Which of the crystals that contain gallium reaches the wanted Debye temperature

We search 12 crystals that contain gallium for a Debye temperature of 259.6 K within 20.0 K, running PBEsol in the unnamed code for one candidate after another. For all candidates, the mean atomic mass is known in advance:

| candidate | structure | mean atomic mass (u) |
|---|---|---|
| Ga4AsP3 | Amm2 | 55.84 |
| YSc4GaN6 | Cmmm | 35.21 |
| Al4GaAs5 | I-4 | 55.23 |
| Al6GaBP8 | F-43m | 30.64 |
| Sc4GaN5 | Immm | 31.96 |
| Na2AlGaS4 | I-4 | 33.87 |
| LaSc2GaO6 | R3 | 39.45 |
| Al2Ga3InAs4N2 | Cm | 58.80 |
| GaIn2As2P | I-4m2 | 80.03 |
| Al3Ga2InAs2P4 | Cm | 50.75 |
| AlGaCu2Te2Se2 | C2 | 79.62 |
| AlGa3InBP6 | P1 | 45.64 |

For crystals that contain gallium, earlier results link a higher mean atomic mass to a lower Debye temperature in most cases. This trend guides which candidate is tried next.

The first candidate is Ga4AsP3, with a Debye temperature of 403.8 K. The result is above the target. We move to a higher mean atomic mass and try AlGaCu2Te2Se2 (79.62 u), which gives 258.1 K. With this result, the sought crystal is found and the search is complete.